The question here is which of 12 crystals that contain silicon has a bulk modulus of 184.6 GPa, within 6.0 GPa. The bulk modulus is calculated with PBEsol in VASP, one candidate at a time. We already have the volume per atom of each candidate from earlier calculations. I have listed them here:

```
candidate      structure  volume per atom (Å³)
ZrSiC2              P3m1                13.177
Si3As4             P-43m                21.169
Si7Ge              P-4m2                20.353
ZrHfCo4Si4          Cmmm                13.055
Si2Pb               P3m1                25.930
HfTiSi2S8          I-4m2                19.640
MgSiO3              Imm2                 8.655
TiSi           NiAs type                16.410
NiSi                Pnma                11.806
ZrNbSi2             R-3m                17.721
TiSiCN            P4/mmm                 9.208
Ba3Al3Si2GeH3         R3                20.416
```

For crystals that contain silicon, earlier results suggest that the volume per atom and the bulk modulus mostly move in opposite directions: a larger volume per atom tends to mean a lower bulk modulus. I chose the candidates with this in mind. First came Si3As4. Its bulk modulus came out at 64.2 GPa. Since the result is below the target, I moved to a smaller volume per atom and took NiSi (11.806 Å³), which gave 184.3 GPa. Since that is close enough to 184.6 GPa, this crystal is the one the search was meant to find, and the search ends after two runs.